We want the mean nearest-neighbour distance of Cs2SrV4O12 (P4/mmm) to come to 1.887 Å, give or take 0.002 Å, and we look for the pressure that does this. Each run is a PBEsol calculation in Quantum ESPRESSO. Our choice is restricted to 0, 1.5, 3 and 6 GPa, because these are the only settings at which a run can be done.

The starting run at 0 GPa comes out at 1.890 Å. The current value is too high, and since pressure usually brings the atoms closer together, we choose 3 GPa for the next run. It yields 1.873 Å. Between 0 GPa and 3 GPa the result crosses the target, so we go to 1.5 GPa and obtain 1.881 Å. Neither 0 GPa nor 1.5 GPa comes within the tolerance, although the target of 1.887 Å lies between their results. The closest is 0 GPa, with 1.890 Å. A straight line between the two results reaches 1.887 Å at about 0.5 GPa.